Finding the strain along [001] under uniaxial stress that gives Al5Ni2CuRu2 (P2/m) the wanted mean nearest-neighbour distance

At which strain along [001] under uniaxial stress does the mean nearest-neighbour distance of Al5Ni2CuRu2 (P2/m) come to 2.503 Å, within 0.001 Å? Calculations with PBEsol in Quantum ESPRESSO answer this. Runs are possible at -2.4, -1.2, 0, +1.2 and +2.4 % and at no other setting.

At 0 %, the first calculation gives 2.510 Å. The value so far is too high. Since stretching a crystal usually moves its atoms apart, the next run moves to −2.4 %, which gives 2.494 Å. A linear estimate from the last two runs puts the target at about −1.0 %. We run the nearest available setting, −1.2 %, and get 2.503 Å. With this result inside the tolerance, the search for 2.503 Å is complete after three runs.